At which pressure does the volume per atom of TiTaSiC (R3m) come to 13.230 Å³, within 0.020 Å³? The following runs with PBE in VASP 6.6.1 settle this. Calculations are available only at the following settings: 0, 1.5, 3, 4.5 and 6 GPa.

A first run at 0 GPa yields 13.640 Å³. The next run uses 3 GPa. It was chosen because the value so far is too high and because pressure lowers the volume per atom. The result is 13.420 Å³. Drawing a straight line through the last two results, we expect the target near 5.6 GPa. We run the closest available setting, 6 GPa, and get 13.218 Å³. Since this is close enough to 13.230 Å³, within the tolerance, no further runs are needed. The search took three runs in total.